# Finding the biaxial strain in the (11-20) plane that gives Hf2S (P6_3/mmc) the wanted mean nearest-neighbour distance

We look for the biaxial strain in the (11-20) plane that brings the mean nearest-neighbour distance of Hf2S (P6_3/mmc) to 2.616 Å, with a tolerance of 0.002 Å. The calculations use PET-MAD-S 1.6 as implemented in UPET. The calculations are limited to a fixed set of settings, namely -0.75, 0, +0.75 and +1.5 %.

We start at 0 %, which gives 2.632 Å.

So far the value is too high. Since stretching a crystal usually moves its atoms apart, the next run moves to the side that this points to, with -0.75 %, and gives 2.617 Å. This meets the tolerance, and the search ends here, having taken two runs in total.